## Adjusting strain along [0001] under uniaxial stress to reach a target volume per atom in SiO2 (P3_221)

We want the strain along [0001] under uniaxial stress at which SiO2 (P3_221) has a volume per atom of 13.532 Å³, with a tolerance of 0.020 Å³. Each run is a MACE-MPA-0 calculation in MACE 0.3.16. The available settings are -2, -1, 0, +1 and +2 %. Values between them cannot be run.

The first setting tried is 0 %, which gives 13.372 Å³. The next run uses +2 % and gives 13.577 Å³. This choice follows from two facts: the value so far is too low, and stretching a crystal usually gives it more volume. We know the target lies between the results for 0 % and +2 %, so we run at +1 % in between. It gives 13.472 Å³. Here the search stops without success. The closest result is 13.577 Å³, from +2 %. It is one of two neighbouring settings, +1 % and +2 %, whose results lie on either side of the target of 13.532 Å³. Neither is within the tolerance. A straight line between these two results meets the target at about +1.6 %.

Here are all the runs from the steps above, in the order in which they were made.

| strain (%) | volume per atom (Å³) |
|---|---|
| 0 | 13.372 |
| 2 | 13.577 |
| 1 | 13.472 |